Which biaxial strain in the (001) plane puts the in-plane stress of TaNbN (Cm) where I want it

Using PBEsol in VASP 6.6.1, I vary the biaxial strain in the (001) plane until the in-plane stress of TaNbN (Cm) is 6.664 GPa to within 0.700 GPa. Runs are possible at -1.5, -0.75, +0.75 and +1.5 % and at no other setting.

I started at -0.75 % and got -3.581 GPa. So far the result is too low. I know that more stretching needs more tensile stress, so the next setting to try was +0.75 %. It gave 3.387 GPa. The linear estimate from the last two runs is about +1.46 %. I used +1.5 %, the closest setting, and got 6.823 GPa. Good enough: the result is within tolerance, and I made three runs in total.

Below is each run I described above, listed in the order of running.

```
strain (%)  in-plane stress (GPa)
-0.75                      -3.581
0.75                        3.387
1.5                         6.823
```